A mean nearest-neighbour distance of 2.3085 Å, within 0.0400 Å, is the target for a search among 13 crystals that contain bismuth. The calculations use PBEsol in VASP, one candidate after another.

The mean atomic mass of each candidate is already known:

```
candidate              mean atomic mass (u)
Lu2AlBiO6 (I4/m)                      68.19
SrSnBi2O6 (Fm-3m)                     72.03
DyPtBi (half-Heusler)                188.85
BeGeBi2 (P3m1)                       124.90
BiSbS3 (Pnma)                         85.38
ScMnFeBiO6 (R3)                       46.07
AlBBiAs (R3m)                         80.42
AlFeBi2O6 (R3)                        59.68
InAg4Bi (R3)                         125.88
BaAgBi (P-6m2)                       151.39
Gd2Bi4IClO8 (I4/mmm)                  90.05
Ag4Bi3Sb (P-6m2)                     147.52
MgBi (NiAs type)                     116.64
```

Earlier results for crystals that contain bismuth show that those with a higher mean atomic mass mostly have a larger mean nearest-neighbour distance. This guides the choice among the candidates. For the first candidate, BaAgBi, the mean nearest-neighbour distance comes out as 3.1048 Å. The result is too high. A crystal with a lower mean atomic mass follows, SrSnBi2O6 at 72.03 u, and gives 2.3332 Å. At 2.3332 Å, SrSnBi2O6 reaches the target of 2.3085 Å, after two runs.